This page records a search among 15 crystals of space group Amm2 for a band gap of 1.5 eV (tolerance 0.1 eV). Each candidate was calculated individually with PBEsol as implemented in GPAW.

For each candidate, the mean nearest-neighbour distance has already been calculated. These values are collected below.

```
candidate,mean nearest-neighbour distance (Å)
AlGa3SbAs3,2.49
BaCaZr2O6,2.14
Mg2ZnCdSeS3,2.43
Fe4Ge7Sn,2.50
BaSr3HF7,2.51
BaTiO3,2.08
HfGeO3,1.96
V2AsP,2.40
HfWSi4,2.59
MgCd3Se2S2,2.52
PbZrO3,2.09
Na4Au2SeC,2.49
ZrTiPb2S6,2.41
Mg6GaCu,2.94
Ba2HfTiO6,2.13
```

For crystals of space group Amm2, earlier results indicate that the band gap is mostly smaller where the mean nearest-neighbour distance is larger. The choice of candidates follows this tendency.

The value obtained for MgCd3Se2S2, the starting candidate, is 1.1 eV.

The next candidate is Mg2ZnCdSeS3, selected for its smaller mean nearest-neighbour distance of 2.43 Å, since the previous value was too low. Its result is 1.5 eV.

This is the crystal that was looked for, and the search concludes after two runs.